Searching fluorine-doped crystals that contain oxygen for a target change in volume per atom

Which of 12 fluorine-doped crystals that contain oxygen has a change in volume per atom of 3.4 %, within 0.1 %? We calculate the change in volume per atom one candidate at a time with PBEsol in GPAW 26.7.0.

From earlier calculations, the distance to the site's neighbours of every candidate is already known:

```
candidate  crystal structure                     defect  mean distance to neighbours (Å)
SiGeO4                  Cmmm  F-doped, cell of 24 atoms                            2.050
CdO                rock salt  F-doped, cell of 32 atoms                            2.432
MgZn3O4                 P3m1  F-doped, cell of 32 atoms                            2.152
MgZn5O6                 P3m1  F-doped, cell of 36 atoms                            2.173
Mg3Zn5O8                  Pm  F-doped, cell of 32 atoms                            2.171
Zn2Sn3O8              P6_3mc  F-doped, cell of 26 atoms                            2.233
Zn4SiGeO8               P3m1  F-doped, cell of 28 atoms                            1.674
SiO2                P4_2/mnm  F-doped, cell of 24 atoms                            1.975
ScAlCu2O4              P-3m1  F-doped, cell of 32 atoms                            1.943
W3MoO12                   P4  F-doped, cell of 32 atoms                            2.004
SnSiO4                  Cmmm  F-doped, cell of 24 atoms                            1.762
ZrHfGe2O8                I-4  F-doped, cell of 24 atoms                            2.078
```

Guiding the search is a trend seen earlier in fluorine-doped crystals that contain oxygen, whose members with a larger distance to the site's neighbours mostly show a smaller change in volume per atom. Starting from F-doped SnSiO4, the calculated change in volume per atom is 3.1 %. With the result too low, we turn to F-doped Zn4SiGeO8, which has a smaller distance to the site's neighbours (1.674 Å). Result: 3.4 %. This crystal is the one sought, so the search ends after two runs.